### Matching a wanted band gap within crystals of space group P2

The task is to find, among 11 crystals of space group P2, one with a band gap of 3.3 eV (within 0.2 eV). Candidates are calculated one by one using SCAN in VASP. The structures come from an earlier relaxation with PBEsol. The table below gives the mean atomic mass of each candidate, which is known beforehand.

| candidate | mean atomic mass (u) |
|---|---|
| Zr3HfO8 | 48.3 |
| SiGeSnSe6 | 77.0 |
| TaNbSi4 | 64.4 |
| HfTi3O8 | 37.5 |
| Hf2TiNbO8 | 52.1 |
| HfGe3O8 | 43.7 |
| HfTa2Si2Ge4 | 98.6 |
| Hf2TiVO8 | 48.6 |
| HfTaVSi6 | 64.3 |
| Sc2TaNbO8 | 41.0 |
| HfTaNbSi6 | 69.0 |

The choice is guided by earlier results for crystals of space group P2. There, crystals with a higher mean atomic mass mostly had a smaller band gap.

First up is Hf2TiNbO8, with a band gap of 0.0 eV. Since the result is too low, we turn to HfTi3O8, which has a lower mean atomic mass (37.5 u). It gives 3.1 eV. Found it after two runs. The search ends.